## A target maximum atomic spin moment among crystals of space group P3m1 that contain oxygen

We searched 9 crystals of space group P3m1 that contain oxygen for a maximum atomic spin moment of 4.296 μB (tolerance 0.100 μB), calculating one candidate after another with PBEsol in GPAW 26.7.0.

Earlier calculations give the density of states near the Fermi level of each candidate:

| candidate | DOS within 0.2 eV of the Fermi level (states/eV per atom) |
|---|---|
| MnZnO2 | 0.1 |
| MgCu3O4 | 0.9 |
| MgCo3O4 | 0.9 |
| Co2TeO | 0.7 |
| Co2SO | 0.9 |
| Co3SnO4 | 0.9 |
| CdCoO2 | 0.8 |
| MnCdO2 | 0.1 |
| ZnCoSO | 0.7 |

Earlier results for crystals of space group P3m1 that contain oxygen suggest that the maximum atomic spin moment is mostly smaller where the density of states near the Fermi level is higher, and the search uses this as a guide.

Starting with ZnCoSO, we obtain 2.358 μB. Since the value falls short, we chose MnZnO2, with a lower density of states near the Fermi level of 0.1 states/eV per atom, and obtained 4.257 μB. This meets the target of 4.296 μB, so it is the crystal in question.